## Finding the shear strain between [100] and [001] that gives LaPd2Ge2 (I4/mmm) the wanted mean nearest-neighbour distance

At which shear strain between [100] and [001] does the mean nearest-neighbour distance of LaPd2Ge2 (I4/mmm) reach 2.681 Å, within 0.002 Å? I ran PBE calculations in GPAW 26.7.0 to find out. Calculations were possible at 0, +2.25, +4.5 and +6.75 %, and at no other settings.

First run at +2.25 %: 2.695 Å.

That's too high, and one run doesn't show which way to go, so the next is at +4.5 %. It gives 2.680 Å.

Good enough. The search ends here, after two runs in total.